Choosing among crystals that contain germanium by their densities

The task is to find, among 14 crystals that contain germanium, one whose density is 5.78 g/cm³ to within 0.20 g/cm³. Each candidate is calculated separately with LDA in VASP. We already know the mean atomic mass of each candidate. The values are these:

| candidate | mean atomic mass (u) |
|---|---|
| GeO2 (fluorite) | 34.9 |
| Os4Si3Ge (R3) | 114.7 |
| Ge2SiN4 (Pm) | 32.8 |
| TiTaGe2 (P4/mmm) | 93.5 |
| SiGeP2 (P3m1) | 40.7 |
| GeC (R-3m) | 42.3 |
| NbNi4Ge3 (Pm) | 68.2 |
| ZrHfCo4Si2Ge2 (Amm2) | 70.7 |
| NiPtSiGe (Pmn2_1) | 88.6 |
| SiGe7 (P-4m2) | 67.1 |
| HfGe2SnO8 (P-1) | 47.5 |
| TaMoSi3Ge (P4mm) | 72.3 |
| Zr2SiGeO8 (I-4) | 34.3 |
| Si2Ge4SnPb (Pm) | 84.1 |

For crystals that contain germanium, earlier results show that mean atomic mass and density mostly rise together: a higher mean atomic mass usually means a higher density. The choice follows from this.

Our first choice is HfGe2SnO8, and its density is 7.48 g/cm³.

This is too high, so the next candidate should have a lower mean atomic mass: Zr2SiGeO8, with 34.3 u. It gives 5.75 g/cm³.

Since this result lies within the tolerance, this crystal is the one sought.